### Finding a crystal of the required effective electron mass among crystals of three elements

Which of these 10 crystals of three elements comes to an effective electron mass of 0.128 mₑ within 0.008 mₑ? Candidates are taken one at a time, with PBE+D3(BJ) calculations in GPAW 26.7.0. Before these calculations, all structures were relaxed with PBE. The band gap of each candidate is known from earlier calculations:

<table>
<tr><th>candidate</th><th>band gap (eV)</th></tr>
<tr><td>AlGaS3 (R-3)</td><td>1.376</td></tr>
<tr><td>AgIO3 (P6_3)</td><td>2.168</td></tr>
<tr><td>Al2AsP (R3m)</td><td>1.408</td></tr>
<tr><td>Cu2ICl (Pmc2_1)</td><td>0.525</td></tr>
<tr><td>AlGa3S6 (Cm)</td><td>1.063</td></tr>
<tr><td>Lu2ZnS4 (spinel)</td><td>0.698</td></tr>
<tr><td>AlIn5P6 (P3m1)</td><td>0.766</td></tr>
<tr><td>Lu2CdS4 (spinel)</td><td>1.125</td></tr>
<tr><td>Al2SbAs (Pmc2_1)</td><td>0.891</td></tr>
<tr><td>MgZn3O4 (Cm)</td><td>1.272</td></tr>
</table>

Earlier results for crystals of three elements show that those with a larger band gap mostly have a larger effective electron mass, which guides the choice here. First up is Lu2CdS4, which gives 0.217 mₑ. Above target, hence a candidate with a smaller band gap: AlGa3S6, with 1.063 eV, giving 0.178 mₑ. Too high. Moving to a smaller band gap, we try Al2SbAs (0.891 eV), which gives 0.126 mₑ. This crystal is the one sought, and the search ends.